We want a crystal among 13 cadmium-doped crystals whose substitution energy is 3.90 eV to within 0.20 eV. Each candidate is calculated separately with PBEsol in the unnamed code. Known distances to the site's neighbours from earlier calculations, one per candidate:

```
candidate,crystal structure,defect,mean distance to neighbours (Å)
PtSi,Pnma,"Cd-doped, cell of 32 atoms",2.7378
FeBi2,I4/mcm,"Cd-doped, cell of 24 atoms",3.3073
CuAgHgGeTe4,I-4,"Cd-doped, cell of 40 atoms",2.8271
ZrAg5,P4/mmm,"Cd-doped, cell of 24 atoms",2.9554
CoAg,R-3m,"Cd-doped, cell of 32 atoms",2.7111
In,I4/mmm,"Cd-doped, cell of 27 atoms",3.2834
InCuTe2,I-42d,"Cd-doped, cell of 32 atoms",2.7966
In4CuAg3Te8,P-4,"Cd-doped, cell of 32 atoms",2.8030
VO2,P4_2/mnm,"Cd-doped, cell of 24 atoms",2.1810
KZn2BBr2O3,R32,"Cd-doped, cell of 63 atoms",2.1584
AlIr,CsCl type,"Cd-doped, cell of 32 atoms",2.6789
Mg3Zn2O5,I4/mmm,"Cd-doped, cell of 50 atoms",2.2472
SiO2,P4_12_12,"Cd-doped, cell of 24 atoms",2.0733
```

Earlier results for cadmium-doped crystals show that those with a larger distance to the site's neighbours mostly have a lower substitution energy. This guides the choice.

Cd-doped FeBi2 is calculated first and gives -0.20 eV. Since the value falls short of the target, we pick Cd-doped InCuTe2, with a smaller distance to the site's neighbours of 2.7966 Å. Its result is 0.20 eV. To raise the value, the next choice has a smaller distance to the site's neighbours: Cd-doped Mg3Zn2O5, with 2.2472 Å, giving 3.99 eV. This crystal is the match, and the search concludes.